### A target maximum atomic spin moment among crystals that contain ruthenium

Among 12 crystals that contain ruthenium, a crystal with a maximum atomic spin moment of 2.07 μB within 0.10 μB is sought. The maximum atomic spin moment is calculated for one candidate at a time, with r2SCAN in Quantum ESPRESSO. The calculations were performed on structures relaxed in advance with PBE.

Values of density of states near the Fermi level from earlier calculations are available for all candidates. They are given below.

| candidate | structure | DOS within 0.2 eV of the Fermi level (states/eV per atom) |
|---|---|---|
| Ba2TaRuO6 | Fm-3m | 0.337 |
| RuH3 | R-3c | 0.253 |
| MnCoNiRu | Pmmm | 1.070 |
| CoNiPdRu | Pmmm | 0.440 |
| CoRu | P-3m1 | 0.971 |
| CoRu | CsCl type | 0.582 |
| Ba2TiRuO6 | Fm-3m | 0.222 |
| CoNiPtRu | Pmmm | 0.441 |
| Mn6PdRuN2 | P4/mmm | 0.733 |
| Cu6PdRuN2 | P4/mmm | 0.389 |
| CoRu | R-3m | 0.862 |
| Co3RuSi4 | R3 | 0.457 |

For crystals that contain ruthenium, earlier results indicate that the maximum atomic spin moment is mostly larger where the density of states near the Fermi level is higher. Candidates are chosen accordingly. Calculation of the first candidate, Co3RuSi4, yields 0.57 μB. With the result too low, CoRu (R-3m) is calculated next, as its density of states near the Fermi level of 0.862 states/eV per atom is higher. The value obtained is 2.09 μB. The crystal sought is thereby found, and no further candidates are examined.